The share of Al replaced by Ga at which the lattice parameter a of LiAlO2 (R3m) reaches 3.02 Å, within 0.01 Å, was determined by calculations with r2SCAN in the unnamed plane-wave code. Runs can only be carried out at the following settings: 0, 33.3, 66.7 and 100 %.

At 33.3 %, the first run gave 3.04 Å.

Too high a value was obtained, and one run does not show which way to go. A second run at 0 % gave 3.02 Å. This lies within the tolerance, and the search was stopped after two runs.